The target is a maximum zone-centre phonon frequency without LO shift of 316 cm⁻¹ within 30 cm⁻¹. Candidates are 11 crystals of space group P3m1, calculated successively with PET-OMAD-S in UPET. Previously calculated mean nearest-neighbour distances of the candidates are given below.

| candidate | mean nearest-neighbour distance (Å) |
|---|---|
| GaBSbN3 | 1.800 |
| YAl3Ga2N6 | 1.938 |
| TaVWC3 | 2.136 |
| Sc2InN3 | 2.098 |
| Sc2InBN4 | 1.901 |
| ZrNbCN | 2.231 |
| Mg3TeS2 | 2.496 |
| HfTiMoN3 | 2.144 |
| SnPbSeS | 2.898 |
| Nb3VSiC3 | 2.209 |
| Al4Ga2Sb5N | 2.470 |

Guided by earlier results, in which crystals of space group P3m1 with a larger mean nearest-neighbour distance mostly show a lower maximum zone-centre phonon frequency without LO shift, the search proceeds accordingly.

We start with ZrNbCN, whose maximum zone-centre phonon frequency without LO shift comes out as 702 cm⁻¹. This is too high, so a crystal with a larger mean nearest-neighbour distance follows: Mg3TeS2 (2.496 Å), giving 366 cm⁻¹. Since the value lies above the target, we turn to SnPbSeS, whose mean nearest-neighbour distance is larger at 2.898 Å. It gives 197 cm⁻¹. No untried candidate has a mean nearest-neighbour distance between 2.496 Å and 2.898 Å, the interval implied by the results so far and by the rule guiding the search. The search therefore ends without a match. The closest result is 366 cm⁻¹, for Mg3TeS2.